Finding a chosen Debye temperature among crystals of three elements

Which of these 13 crystals of three elements has a Debye temperature of 145 K, within 10 K? The Debye temperature is calculated with PET-OMAD-S in UPET 0.3.1, one candidate at a time.

Each candidate's mean atomic mass is already available, as listed here.

```
candidate	structure	mean atomic mass (u)
CaPdTe	I4_1md	91
LaSn2Pb	P4/mmm	146
CsAg4Se3	P4/mmm	100
Al3SbP2	P3m1	44
CaCu4Pt	P-6m2	82
Ge7Sn3Pb2	Cm	107
VW2Si3	Cm	84
Zn3CdTe4	P-43m	102
YScSb2	P4/mmm	94
InAuP2	R3m	93
CaZrBi2	R-3m	137
RbLaSe2	R-3m	96
Al2AsP	P2_13	40
```

Among crystals of three elements, a higher mean atomic mass has mostly gone with a lower Debye temperature in earlier results. That is a useful guide for picking the next candidate.

A first calculation for CaPdTe yields a Debye temperature of 193 K. That is too high, so the next candidate has a higher mean atomic mass: Zn3CdTe4, with 102 u. It gives 209 K. This does not follow the rule of thumb: Zn3CdTe4 moves away from the target. Other factors besides the mean atomic mass play a part, so more candidates are tried. To bring the value down, a crystal with a higher mean atomic mass is needed. Ge7Sn3Pb2, with a mean atomic mass of 107 u, gives 199 K. That is above the target. Next comes CaZrBi2, with a higher mean atomic mass of 137 u, and it gives 194 K. Since the result is above the target, a crystal with a higher mean atomic mass comes next. LaSn2Pb, at 146 u, gives 145 K. This is the crystal that was being looked for, so the search ends here.